Target: a surface energy of 1.456 J/m² for HfO2 (P2_1/c), within 0.010 J/m². Calculations with PBE in CP2K search over thickness of a film with (001) faces. Available settings for runs: 5.3, 7.9, 10.6 and 13.2 Å, and none in between.

At 10.6 Å, the result is 1.354 J/m². The value falls short of the target, and the right direction is not yet clear. At 7.9 Å, the result is 1.278 J/m². Wrong direction. The next run, at 13.2 Å on the other side, gives 1.450 J/m². That meets the target of 1.456 J/m² within tolerance. The search stops here, after three runs.